For SiS2 (Ibam), we look for the biaxial strain in the (100) plane that gives a mean nearest-neighbour distance of 2.1275 Å within 0.0010 Å. Each run is a calculation with LDA in CP2K. Runs are available at -2.4, -1.2, 0, +1.2 and +2.4 % and at no other settings.

A first calculation is made at 0 %. The result is 2.1227 Å. It is known that stretching a crystal usually moves its atoms apart. With the present value too low, the search therefore continues with +2.4 %, and the result is 2.1331 Å. According to a straight line through the last two points, the target lies at roughly +1.1 %. At +1.2 %, the nearest available setting, the value is 2.1278 Å. With this value the target of 2.1275 Å is met within the tolerance, and the search is finished.